### Search over shear strain between [0001] and [1-100] for the mean nearest-neighbour distance of GePb2Se3 (P-3m1)

Target for GePb2Se3 (P-3m1): mean nearest-neighbour distance of 2.977 Å, tolerance 0.001 Å. The setting varied is shear strain between [0001] and [1-100]. Calculations use PBE in Quantum ESPRESSO. The available settings are 0, +1.2, +2.4 and +3.6 %, and no others can be run.

The starting run, at 0 %, yields 2.984 Å. Run one sat at the edge of the available settings and came out too high. With one side left to search, +2.4 % is next. Result: 2.968 Å. Drawing a line through the last two results gives about +1.1 %. At +1.2 % the result is 2.976 Å. The target is met within tolerance after three runs. No further runs.